The question was what biaxial strain in the (001) plane brings the mean nearest-neighbour distance of Ti4Al4NiCu3 (Pm) to 2.557 Å, give or take 0.002 Å. I searched for the answer with PET-OMat-S in UPET. I can't choose the setting freely. The runs can be done at -1.5, -0.75, 0, +0.75 and +1.5 % and at no other values.

My first run, at 0 %, gave 2.540 Å. The last result was too low, and since stretching a crystal usually moves its atoms apart, +1.5 % was the sensible next setting. That run gave 2.557 Å. This meets the target of 2.557 Å within the tolerance, and I ended the search after two runs.